Our question: which of 11 crystals that contain bromine has a maximum zone-centre phonon frequency without LO shift of 265 cm⁻¹, within 7 cm⁻¹? We calculate the maximum zone-centre phonon frequency without LO shift for one candidate at a time, with PET-MAD-S 1.6+D3(BJ) in UPET.

Each candidate's volume per atom is known from earlier calculations. The table lists them.

| candidate | structure | volume per atom (Å³) |
|---|---|---|
| ZnCdAsBr | R3m | 28.031 |
| Bi2IBr | Cm | 38.276 |
| Cs2Pb2Br3Cl3 | Pmm2 | 38.580 |
| LiSbBr2F2 | Pmn2_1 | 20.737 |
| ScCuBr2Cl2 | Cm | 24.132 |
| LiAuIBr | P3m1 | 28.732 |
| AuBiBr4 | Cmmm | 33.097 |
| Ag5Br4F | I4/mmm | 23.224 |
| Na4AgBr2F3 | Immm | 17.822 |
| MoAsBr | R3m | 20.529 |
| NaBrF | I4/mmm | 18.810 |

We can use a trend seen in crystals that contain bromine. Those with a larger volume per atom mostly have a lower maximum zone-centre phonon frequency without LO shift.

We begin with LiSbBr2F2. Its calculated maximum zone-centre phonon frequency without LO shift is 394 cm⁻¹. Since the value exceeds the target, the next candidate should have a larger volume per atom. This is AuBiBr4, at 33.097 Å³, which yields 184 cm⁻¹. Draw a straight line through the last two results. It puts the target at a volume per atom of about 28.330 Å³. Of the candidates left, ZnCdAsBr comes nearest, at 28.031 Å³. It gives 266 cm⁻¹. This crystal is the one we were looking for.